There are 11 films with (110) faces. We need one with an ionisation energy of 6.855 eV within 0.090 eV. Each candidate is run separately with r2SCAN in VASP. Geometry relaxation was done with a different method, PBE, before these calculations. The candidates and their band gap, as found in earlier calculations, are as follows.

```
candidate      crystal structure                     film  band gap (eV)
ScN(110)               rock salt                   16.0 Å            0.4
CdBiS2Br(110)               C2/m                    7.8 Å            2.3
Si4SeO7(110)                   –  12 Å, Se at the surface            3.1
ZnTe(110)            zinc blende                   19.7 Å            1.9
GaN(110)             zinc blende                   11.2 Å            1.8
SiS2(110)                      –   10 Å, S at the surface            2.8
TlAs(110)            zinc blende                    6.7 Å            0.4
NaAgO(110)          half-Heusler                    4.0 Å            1.0
CdPdO2(110)                 Pmna                    3.5 Å            0.9
ScB2N3(110)                 C2/m                    7.6 Å            2.5
SiO2(110)                    I-4                    6.3 Å            4.0
```

For films with (110) faces, earlier results show a trend: those with a larger band gap mostly have a higher ionisation energy. The search uses this. Run 1 is ScB2N3(110). The ionisation energy comes out at 5.108 eV. The value falls short. A crystal with a larger band gap should help. SiO2(110), at 4.0 eV, gives 8.479 eV. The last two results, on a straight line, point to a band gap of about 3.3 eV. Si4SeO7(110) (3.1 eV) is nearest and gives 6.872 eV. This crystal fits the target 6.855 eV. The search ends here, after three runs.